We search 10 crystals that contain germanium for a volume per atom of 25.56 Å³, within 0.50 Å³, with one PET-OMAD-S calculation in UPET 0.3.1 per candidate.

For all candidates, the mean atomic mass is known beforehand and listed below.

```
candidate,mean atomic mass (u)
Si2Ge4SnPb (P3m1),84.1
SiGe2Sb4 (P2_1/m),94.3
Ge7Sn5 (P3),91.8
In2SiGeO7 (Cm),40.2
BeGeAs2 (P3m1),57.9
MoSiGe (Pmc2_1),65.6
TiMoSiGe (P3m1),61.1
Ti3InGe (Pm-3m),66.2
Si2Ge (P3m1),42.9
Si3Ge3PbC (P3m1),65.2
```

The choice uses the trend found earlier for crystals that contain germanium: a higher mean atomic mass mostly comes with a larger volume per atom.

First, Ti3InGe is calculated, giving 20.36 Å³.

The value falls short of the target, so Si2Ge4SnPb, with a higher mean atomic mass of 84.1 u, comes next and gives 25.48 Å³.

This result is within tolerance of the target, so this is the crystal sought.